This search covers 10 crystals that contain hafnium. We seek a band gap of 3.137 eV within 0.200 eV. Each candidate is calculated in turn with LDA in VASP. The crystal structures were relaxed with PBE beforehand.

For each candidate, the known mean atomic mass is given below.

| candidate | mean atomic mass (u) |
|---|---|
| BaSr2Hf4PbO12 (I4/mmm) | 71.29 |
| HfTiSi4 (F222) | 56.45 |
| HfTa3Si4 (Pmm2) | 104.21 |
| HfSi3O8 (Immm) | 32.56 |
| BaSrHf2S6 (P-6m2) | 77.43 |
| ZrHfO4 (C2/m) | 55.62 |
| Zr4HfO10 (I4/m) | 46.89 |
| Hf3Al2W3C4 (P-3m1) | 99.08 |
| ZrHfN2 (P4/mmm) | 74.43 |
| HfS2O6 (Pa-3) | 37.62 |

For crystals that contain hafnium, mean atomic mass and band gap mostly move in opposite directions in earlier results. A higher mean atomic mass therefore suggests a smaller band gap.

1. For HfTa3Si4, the first candidate, the band gap is 0.000 eV.
2. Below the target, the search moves to a lower mean atomic mass and takes BaSr2Hf4PbO12 (71.29 u). This gives 3.323 eV.

This crystal is the one sought, and the search stops.